Our target is a density of states near the Fermi level of 0.14 states/eV per atom, with a tolerance of 0.02 states/eV per atom. The candidates are 8 crystals of space group P-4m2 that contain carbon. We compute their densities of states near the Fermi level one by one with LDA in GPAW 26.7.0.

Earlier calculations give the volume per atom of each candidate. The table below lists these values.

| candidate | volume per atom (Å³) |
|---|---|
| WSiC2 | 11.449 |
| Si3C | 14.341 |
| Ge3C | 16.511 |
| SiGe2C | 16.023 |
| NbSiC2 | 11.969 |
| Si5C3 | 11.959 |
| ScGaCuC2 | 12.733 |
| SiSn2C | 20.477 |

For crystals of space group P-4m2 that contain carbon, earlier results link the volume per atom to the density of states near the Fermi level. A larger volume per atom mostly comes with a lower density of states near the Fermi level. The search follows this trend.

A first calculation for Ge3C yields a density of states near the Fermi level of 0.10 states/eV per atom. That value is too low. A smaller volume per atom should help, so we try SiGe2C (16.023 Å³). The result is 0.07 states/eV per atom. This is unexpected. The result for SiGe2C is further from the target, although its volume per atom pointed the other way. Other factors besides the volume per atom must matter. We carry on. We are below the target. We therefore move to a smaller volume per atom. The candidate ScGaCuC2 has 12.733 Å³ and gives 0.81 states/eV per atom. Too high. Next comes Si3C, with a larger volume per atom of 14.341 Å³. It yields 0.15 states/eV per atom. The result agrees with the target 0.14 states/eV per atom within the tolerance. The search ends with this crystal after four runs.